### Adjusting the density of SiGeSn2 (Pmm2) by varying the biaxial strain in the (001) plane

We look for the biaxial strain in the (001) plane that brings the density of SiGeSn2 (Pmm2) to 5.05 g/cm³ within 0.01 g/cm³, calculating with PET-MAD-S 1.6 in UPET 0.3.1. Within this protocol, a run can be made at each of -0.75, 0, +0.75 and +1.5 %, and at no setting outside this list.

A first calculation at 0 % returns 5.02 g/cm³.

Because stretching a crystal usually lowers its density, a result that is too low tells us which side to search next. The protocol takes −0.75 % and obtains 5.05 g/cm³. This is within tolerance: −0.75 % gives 5.05 g/cm³, close enough to 5.05 g/cm³. That concludes the search after two runs.